## A wanted ionisation energy among films with (11-20) faces

Which of 11 films with (11-20) faces has an ionisation energy of 4.616 eV, within 0.050 eV? We calculate the ionisation energy with PBEsol+D3 in SIESTA, one candidate at a time. All structures were relaxed with PBE before these calculations.

The table lists the band gap of every candidate, taken from earlier calculations.

| candidate | crystal structure | film | band gap (eV) |
|---|---|---|---|
| Mg2ZnCdO4(11-20) | P3m1 | 6.7 Å | 1.63 |
| InN(11-20) | wurtzite | 10.7 Å | 0.39 |
| MgZn4SeS4(11-20) | R3m | 5.9 Å | 2.91 |
| MgZnO2(11-20) | R3m | 8.2 Å | 1.91 |
| MgCd2SeS2(11-20) | P3m1 | 4.2 Å | 2.64 |
| Al2InSb3(11-20) | P3m1 | 4.5 Å | 1.40 |
| AlGa4Sb5(11-20) | R3m | 4.4 Å | 1.11 |
| GaAlSb2(11-20) | R3m | 11.0 Å | 0.59 |
| AlIn2As2P(11-20) | P3m1 | 4.2 Å | 1.85 |
| AlGa2AsP2(11-20) | P3m1 | 4.0 Å | 1.93 |
| ZnCdO2(11-20) | R3m | 6.9 Å | 1.03 |

In films with (11-20) faces, a larger band gap usually comes with a higher ionisation energy, according to earlier results. The search relies on this. The first calculation treats MgZn4SeS4(11-20) and yields 6.039 eV. Since the value is too high, we choose GaAlSb2(11-20), whose band gap is smaller at 0.59 eV. Its result is 4.593 eV. The value falls within the tolerance, which makes this the crystal the search looks for.